In this section, the biaxial strain in the (10-10) plane was sought at which the volume per atom of Ti4ZnGeC2 (P-6m2) reached 14.07 Å³ to within 0.03 Å³. The runs were made with PBE in Quantum ESPRESSO 7.5. No settings other than -1, 0, +1 and +2 % could be used for the runs.

At 0 %, the first calculation yielded 13.66 Å³. So far the result had been too low. It is known that stretching a crystal usually gives it more volume. The search therefore moved to +1 %, and this gave 13.87 Å³. A straight line through the two most recent runs met the target at roughly +2.0 %. Since +2 % was the nearest available setting, it was taken next. It gave 14.08 Å³. Since the value was within the tolerance, the search concluded, having required three runs in all.